The question: at which strain along [0001] under uniaxial stress does the density of MoN (NiAs type) reach 9.296 g/cm³, within 0.005 g/cm³? Calculations with PBEsol in GPAW answer it. Runs are available only at 0, +0.75, +1.5 and +2.25 %.

First run: at 0 %, the result is 9.358 g/cm³. At this point the value is too high. A known fact helps here: stretching a crystal usually lowers its density. It points the search toward +0.75 %. The value for +0.75 % is 9.327 g/cm³. Fitting a straight line to the last two runs gives about +1.50 %. So the next run is at +1.5 %. It gives 9.293 g/cm³. The target was 9.296 g/cm³. This result lies within the tolerance, so we stop after three runs.